The aim is to find which of 8 crystals that contain antimony has a maximum zone-centre phonon frequency without LO shift of 881.2 cm⁻¹, within 20.0 cm⁻¹. The maximum zone-centre phonon frequency without LO shift is calculated for one candidate at a time with PBEsol in the unnamed plane-wave code. For each candidate, the mean nearest-neighbour distance is already known from earlier calculations and is shown in the table.

```
candidate    structure  mean nearest-neighbour distance (Å)
NbIn2SbO8           Cm                               1.9586
GaInSb2           P3m1                               2.6973
Al2In3Sb5          R3m                               2.7335
Th2SbN2         I4/mmm                               2.5760
Tl3SbSe3           R3m                               2.8149
Sr2Sb2S3O2        C2/m                               2.3218
InCu2Sb          P-6m2                               2.5802
Al2Ga4Sb3P3       P3m1                               2.4545
```

Among crystals that contain antimony, a larger mean nearest-neighbour distance has mostly gone together with a lower maximum zone-centre phonon frequency without LO shift in earlier results, and the choice was made accordingly.

The search begins with Al2In3Sb5, which gives 312.3 cm⁻¹. The value is under the target. Next is Sr2Sb2S3O2, whose mean nearest-neighbour distance is smaller, at 2.3218 Å. The result is 621.7 cm⁻¹. From the last two results, a linear estimate gives roughly 1.9765 Å for the mean nearest-neighbour distance. The candidate left that comes nearest is NbIn2SbO8 (1.9586 Å). It gives 884.9 cm⁻¹. With this result the search is complete: this crystal is the one required.